**Search over biaxial strain in the (10-10) plane for a chosen volume per atom of Sn2SeS (R-3m)**

Which biaxial strain in the (10-10) plane brings the volume per atom of Sn2SeS (R-3m) to 25.54 Å³, give or take 0.04 Å³? The answer comes from PBE calculations in VASP. At present, the runs are limited to -3, -2, -1 and 0 %.

The first run, at 0 %, gives 26.38 Å³. It is known that stretching a crystal usually gives it more volume. With the current value too high, the next setting is -2 %, and it gives 25.82 Å³. By a linear estimate from the last two runs, the target lies at about -3.0 %. Running at -3 %, the nearest available setting, gives 25.53 Å³. With the target of 25.54 Å³ met within the tolerance, the search ends.